Runs with PBE in the unnamed plane-wave code are used to determine the biaxial strain in the (0001) plane at which Li2Mn3NiO8 (R-3m) has a volume per atom of 9.901 Å³, within 0.010 Å³. Results can only be obtained for -1, -0.5, 0, +0.5 and +1 %.

At 0 %, the first calculation gives 9.962 Å³. At this stage the result is too high. It is known that stretching a crystal usually gives it more volume, so the search moved to −1 %, which gave 9.828 Å³. A straight line through the last two runs reaches the target at about −0.46 %. The nearest available setting is −0.5 %, which gives 9.896 Å³. This lies within the tolerance, so the search ends here.